Here is a search problem. For HfB2 (P6/mmm), at which pressure does the Young's modulus come to 535.4 GPa within 3.0 GPa? The runs use PET-OMAD-S in UPET 0.3.1. For this exercise, a calculation can be done at 0, 2.5, 5 and 10 GPa, but not in between or beyond these values.

The first run, at 0 GPa, gives 477.1 GPa.
We began at one end of the range and got a value below the target. The search can only continue in one direction now. Trying 5 GPa gives 500.9 GPa.
A linear estimate from the last two runs puts the target at roughly 12.2 GPa. The nearest setting we can use is 10 GPa, which gives 533.6 GPa.
This is within the tolerance, so the search ends here.